For HfS2 (single layer), the question is which biaxial strain in its plane brings the mean nearest-neighbour distance to 2.5651 Å, within 0.0020 Å. This is answered by calculations with PET-OMat-S in UPET. Runs are limited to -1.5, 0, +1.5 and +3 %, and no intermediate settings are available.

The initial calculation at +3 % yields 2.5758 Å. So far the value is too high. It is known that stretching a crystal usually moves its atoms apart. The search therefore moves to 0 %, which gives 2.5523 Å. The last two results define a straight line that meets the target at about +1.6 %. At +1.5 %, the nearest setting available, the value is 2.5641 Å. The deviation from the target is now within the tolerance. In all, three runs were made.